Locating a target electron affinity among films that contain oxygen

Among 12 films that contain oxygen, one with an electron affinity of 4.456 eV, within 0.100 eV, is sought. The electron affinity is calculated for one candidate after another with PBE in Quantum ESPRESSO 7.5. The table below lists the band gap of the candidates as known from earlier calculations.

| candidate | crystal structure | film | band gap (eV) |
|---|---|---|---|
| Sr3Ca2O5(001) | – | 13 Å, Ca at the surface | 2.8 |
| La2SO2(11-20) | P-3m1 | 4.1 Å | 2.8 |
| ZrGeO4(001) | I4_1/a | 5.3 Å | 3.5 |
| LuYO3(11-20) | P3m1 | 7.2 Å | 2.7 |
| In2O3(10-11) | R-3c | 6.9 Å | 1.6 |
| TiWO4(001) | P2_1/c | 9.9 Å | 0.2 |
| K2Si2Pb2O7(10-10) | P-3 | 14.9 Å | 3.1 |
| MoPbO4(001) | I4_1/a | 15.4 Å | 2.8 |
| NbBiO4(010) | P2/c | 17.2 Å | 2.4 |
| ZrTiO4(010) | P2_12_12 | 10.3 Å | 2.9 |
| MgZnO2(010) | C2/m | 4.6 Å | 0.2 |
| BaO2(001) | I4/mmm | 13.8 Å | 2.4 |

Among films that contain oxygen, a smaller electron affinity is mostly seen where the band gap is larger, according to earlier results. This guides the selection.

An electron affinity of 4.665 eV is obtained for the first candidate, TiWO4(001). As the value is too high, In2O3(10-11) is calculated next, its band gap being larger at 1.6 eV. The result is 6.210 eV. The value obtained for In2O3(10-11) does not follow the expected tendency and moves away from the target. The band gap alone is thus not decisive, and the search proceeds. As the value is too high, La2SO2(11-20) is calculated next, its band gap being larger at 2.8 eV. The result is 1.800 eV. This is too low, so a crystal with a smaller band gap is taken next: NbBiO4(010), with 2.4 eV. It gives 4.471 eV. This crystal is therefore the one sought, and the search is ended.